**Dependence of the mean nearest-neighbour distance of ZnCN2 (I-42d) on the share of Zn replaced by Mg**

For ZnCN2 (I-42d), the share of Zn replaced by Mg is varied until the calculated mean nearest-neighbour distance equals 1.4249 Å within 0.0007 Å. All runs use PET-OMat-S in UPET 0.3.1. Calculations are available only at the settings 0, 25, 50, 75 and 100 %.

A first calculation at 75 % gives a value of 1.4348 Å.

This is too high. A single run does not show which way the setting should move, so a second run is made at 50 %. It gives 1.4324 Å.

Since the previous step was in the right direction but too short, the search goes further, to 25 %, where the result is 1.4280 Å.

From the last two runs, a linear estimate puts the target at roughly 7 %. At 0 %, the nearest setting available, the result is 1.4249 Å.

Since this value is within the tolerance of the target value, no further runs are needed.